We look for the share of Ba replaced by Sr at which the lattice parameter a of BaSnO3 (cubic perovskite) reaches 4.138 Å within 0.003 Å, and answer this with PBE+D3(BJ) calculations in SIESTA. The available settings are 0, 33.3, 66.7 and 100 %, and no others.

At 33.3 %, the first run yields 4.161 Å. To find the direction from a value that is too high, we add a run at 66.7 %, which yields 4.138 Å. With this value inside the tolerance, no further run is needed.